Among 12 crystals of space group Pmm2, the aim is a formation energy of -0.5111 eV/atom within 0.0900 eV/atom. Candidates are calculated one after another with SevenNet-0 in SevenNet 0.13.0.

Known values of mean nearest-neighbour distance, from earlier calculations, are collected in the table below for all candidates.

| candidate | mean nearest-neighbour distance (Å) |
|---|---|
| ZrTiSiGe | 2.690 |
| ZrGeSn2O8 | 2.011 |
| ZnCd2TeSeS | 2.585 |
| Al6CoNi3Rh2 | 2.516 |
| Ru11Mo | 2.635 |
| CaSe3 | 2.713 |
| TiHClO | 1.669 |
| LiHf2AlO6 | 1.975 |
| La2Ga2SbAsP2 | 2.579 |
| HfPbBi2O6 | 2.143 |
| Sr2ZrSnO6 | 2.198 |
| HfTiGe2O6 | 1.964 |

Guiding the choice is a trend seen in earlier results for crystals of space group Pmm2: a larger mean nearest-neighbour distance mostly goes with a higher formation energy. A first calculation, for Ru11Mo, yields a formation energy of -0.0020 eV/atom. Since the result is too high, the next candidate has a smaller mean nearest-neighbour distance. Al6CoNi3Rh2, with 2.516 Å, gives -0.7949 eV/atom. A straight line through the last two results puts the target at a mean nearest-neighbour distance of about 2.559 Å. Of the candidates left, La2Ga2SbAsP2 comes nearest (2.579 Å), and it gives -0.5035 eV/atom. With this crystal found, the search is complete after three runs.